Fe3Se4 (C2/m): finding the strain along [100] under uniaxial stress that gives the wanted maximum atomic spin moment

Using PBEsol in GPAW, I searched for the strain along [100] under uniaxial stress at which Fe3Se4 (C2/m) has a maximum atomic spin moment of 0.988 μB, to within 0.060 μB. The available runs cover -3, -2, -1 and 0 % and nothing in between.

At 0 % the result is 1.154 μB. My first run used a setting at one end of the available range, and the value came out too high. That left only the settings on one side. I ran -1 % next, and it gave 1.002 μB. That is within the tolerance, so I ended the search here after two runs.